Which of 9 crystals that contain tin had a maximum zone-centre phonon frequency without LO shift of 304.95 cm⁻¹, within 20.00 cm⁻¹? To find out, we calculated the maximum zone-centre phonon frequency without LO shift of one candidate at a time, using PET-OMat-S in UPET. Before starting, we collected the known mean atomic mass of each candidate in a table.

\begin{tabular}{lrr}
\hline
candidate & structure & mean atomic mass (u) \\
\hline
ZnSnAsP & Pmm2 & 72.5 \\
NiPdSn8 & C222 & 111.5 \\
NbSiSnC & Cm & 62.9 \\
InAg6Sn & P4/mmm & 110.1 \\
ZnSn5Se5S & Pm & 90.5 \\
Cr6SiSnB & P-6 & 52.2 \\
CoNiAu2Sn4 & P2/m & 123.3 \\
NiCuAgSn & Pmmm & 87.2 \\
Sn7C & P-43m & 105.4 \\
\hline
\end{tabular}

We used a trend seen in earlier results for crystals that contain tin: those with a higher mean atomic mass mostly had a lower maximum zone-centre phonon frequency without LO shift. This guided which candidate we picked.

1. We started with ZnSn5Se5S. Its maximum zone-centre phonon frequency without LO shift was 242.82 cm⁻¹.
2. The result was below the target. We therefore picked NiCuAgSn, with a lower mean atomic mass of 87.2 u, and got 191.27 cm⁻¹.
3. The calculation for NiCuAgSn moved away from the target. This went against the rule of thumb, so the mean atomic mass did not tell the whole story. The search continued. We were below the target. Following the rule of thumb, we tried ZnSnAsP, whose mean atomic mass of 72.5 u is lower. The result was 301.25 cm⁻¹.

Its result fell within the tolerance of the target, and we ended the search after three runs.